The question is at which share of Ga replaced by B the lattice parameter a of AlGa3In2As6 (Cm) reaches 13.63 Å, within 0.05 Å. Calculations with PET-MAD-S 1.6 in UPET answer it. Runs are available only at 0, 33.3, 66.7 and 100 %.

The first setting is 66.7 %. It gives 12.97 Å. The value is below the target. The direction is not yet known. A second run at 33.3 % gives 13.19 Å.

The last step went the right way but not far enough. The next run is at 0 %. It gives 13.65 Å. This is within the tolerance of the target, so the search stops. By interpolation, the setting for exactly 13.63 Å is about 1.4 %.